Which of the crystals of space group I-4m2 meets a set mean nearest-neighbour distance

We search 14 crystals of space group I-4m2 for one with a mean nearest-neighbour distance of 2.423 Å, within 0.030 Å, computing candidates one by one with LDA in SIESTA. The table below lists the mean atomic mass of each candidate, which is already known.

```
candidate,mean atomic mass (u)
In2CuBiSe2,110.02
GeSb2Te2Se2,104.18
Sc2GeTe4,96.13
ZrSi2Ge3,60.88
YGa2N3,45.06
ScInGeTe4,106.12
In2AuBiSe2,132.26
AlIn2P3,58.26
Hg5Te3Se2,154.37
Ti2Ru2CN,53.98
In2AgBiSe2,117.41
LiZnAgS2,48.86
Al2CuAsS2,42.76
HfTiO4,48.39
```

For crystals of space group I-4m2, earlier results mostly pair a higher mean atomic mass with a larger mean nearest-neighbour distance. Candidates are picked with this in mind. We start with In2CuBiSe2, which gives 2.578 Å. With the result too high, we turn to GeSb2Te2Se2, which has a lower mean atomic mass (104.18 u). Result: 2.874 Å. The result of GeSb2Te2Se2 moved away from the target, against the rule of thumb, so mean atomic mass is not all that counts. The search continues. With the result too high, we turn to Ti2Ru2CN, which has a lower mean atomic mass (53.98 u). Result: 2.023 Å. Below target, so we choose a higher mean atomic mass. Sc2GeTe4 (96.13 u) gives 2.866 Å. A straight line through the last two results puts the target at a mean atomic mass of about 73.98 u. Of the candidates left, ZrSi2Ge3 comes nearest with 60.88 u, and it gives 2.435 Å. This crystal is the one sought, so the search ends after five runs.